Calculations with r2SCAN in the unnamed plane-wave code are run on 9 crystals of space group Cm that contain phosphorus in turn. The aim is a mean nearest-neighbour distance of 2.4494 Å. The tolerance is 0.0100 Å. For all candidates, the mean atomic mass is known in advance. It is listed in the following table.

| candidate | mean atomic mass (u) |
|---|---|
| GaIn2AsP2 | 73 |
| In6Bi2Sb3P | 125 |
| In2BAsP2 | 63 |
| AlIn2AsP2 | 66 |
| Ga2AsP | 61 |
| Ga6Sb3As2P | 80 |
| In6Sb3PN2 | 93 |
| Al6Sb3As2P | 59 |
| In6Sb3As2P | 103 |

The choice of candidates is guided by earlier results for crystals of space group Cm that contain phosphorus. In these, the mean nearest-neighbour distance is mostly larger when the mean atomic mass is higher.

Candidate one is Ga6Sb3As2P. It yields 2.4780 Å.

The target is lower than this result. The next choice is GaIn2AsP2, whose mean atomic mass is lower, at 73 u. It gives 2.4501 Å.

Its result matches the target of 2.4494 Å within the tolerance. This crystal is the one sought.